Target: a maximum zone-centre phonon frequency without LO shift of 551.87 cm⁻¹, within 20.00 cm⁻¹, among 15 crystals of space group P4/mmm. Candidates are run one by one with MACE-MPA-0 in MACE. Each candidate's mean atomic mass is known beforehand, as listed below.

| candidate | mean atomic mass (u) |
|---|---|
| Ta2NbCo9 | 82 |
| SrEuTi2O6 | 43 |
| TaNbC2 | 74 |
| TaAlIr2 | 148 |
| BaCaZr2O6 | 46 |
| MnFeCo2 | 57 |
| TaCo6Mo | 79 |
| TaW2Mo | 161 |
| NaPb | 115 |
| Ba2SrHf3O9 | 69 |
| ZrHfN2 | 74 |
| Ti2ZnAg | 67 |
| LaMn2Ge2C | 68 |
| La2Ga8Co | 81 |
| TiCdSO2 | 45 |

The choice is guided by earlier results for crystals of space group P4/mmm: where the mean atomic mass is higher, the maximum zone-centre phonon frequency without LO shift is mostly lower.

1. NaPb is run first and yields 149.34 cm⁻¹.
2. Too low, so next is BaCaZr2O6, with its lower mean atomic mass (46 u). It comes out at 783.81 cm⁻¹.
3. A linear estimate gives a mean atomic mass of about 71 u. The closest remaining candidate is Ba2SrHf3O9, at 69 u, with 785.02 cm⁻¹.
4. Ba2SrHf3O9 goes the wrong way despite its mean atomic mass. Other factors count too, and the search continues. To lower the result, we chose Ta2NbCo9, whose mean atomic mass is higher (82 u). This gives 249.04 cm⁻¹.
5. Too low. Next comes TaNbC2, with a lower mean atomic mass of 74 u, giving 538.11 cm⁻¹.

The match to 551.87 cm⁻¹ identifies this crystal as the one sought. Five runs were made in all.